## A screen of crystals of space group P3m1 that contain hydrogen for a given longitudinal speed of sound

The aim is to find, among 16 crystals of space group P3m1 that contain hydrogen, one with a longitudinal speed of sound of 6.6 km/s (tolerance 0.1 km/s). Candidates are calculated one by one using PBEsol in VASP. Earlier calculations give the following values of mean nearest-neighbour distance for the candidates:

<table>
<tr><th>candidate</th><th>mean nearest-neighbour distance (Å)</th></tr>
<tr><td>SrGaSnH</td><td>2.17</td></tr>
<tr><td>BaGaGeH</td><td>2.14</td></tr>
<tr><td>BaAlSiH</td><td>2.14</td></tr>
<tr><td>CaAlSiH</td><td>2.09</td></tr>
<tr><td>CaGaSnH</td><td>2.14</td></tr>
<tr><td>BaGaSnH</td><td>2.20</td></tr>
<tr><td>BaGaSiH</td><td>2.12</td></tr>
<tr><td>CsTiTlH6</td><td>1.97</td></tr>
<tr><td>SrGaSiH</td><td>2.10</td></tr>
<tr><td>CaGeBH</td><td>1.73</td></tr>
<tr><td>SrAlSnH</td><td>2.19</td></tr>
<tr><td>SrAlGeH</td><td>2.12</td></tr>
<tr><td>BaAlGeH</td><td>2.15</td></tr>
<tr><td>CaGaGeH</td><td>2.08</td></tr>
<tr><td>CaGaSiH</td><td>2.07</td></tr>
<tr><td>SrAlSiH</td><td>2.12</td></tr>
</table>

For crystals of space group P3m1 that contain hydrogen, earlier results link a larger mean nearest-neighbour distance to a lower longitudinal speed of sound in most cases, so candidates were chosen with this in mind.

SrGaSnH is calculated first and gives 4.1 km/s. As the result falls short of the target, the next candidate has a smaller mean nearest-neighbour distance. CsTiTlH6 (1.97 Å) yields 2.6 km/s. The result for CsTiTlH6 moved away from the target, against the rule of thumb, so mean nearest-neighbour distance does not decide the matter on its own. The search continues. To bring the value up, a candidate with a smaller mean nearest-neighbour distance is needed. CaGeBH, whose mean nearest-neighbour distance is 1.73 Å, gives 6.6 km/s. As this is close enough to the target of 6.6 km/s, no further crystals were examined.